# Finding the biaxial strain in its plane that gave MoTe2 (single layer) a set band gap

Task: find the biaxial strain in its plane at which the band gap of MoTe2 (single layer) reached 0.92 eV, within 0.01 eV. Calculations were run with PBEsol in GPAW. Only the settings 0, +1.2, +2.4 and +3.6 % were available for runs.

A first calculation at 0 % gave 1.21 eV.

The first run had used a setting at one end of the range, and its result was too high. Only settings on one side were left, so +2.4 % came next. It gave 1.01 eV.

The last two results, joined by a straight line, put the target near +3.5 %. The next run was at +3.6 %, the closest available, and gave 0.92 eV.

The search ended here, since the result was inside the tolerance. Total: three runs.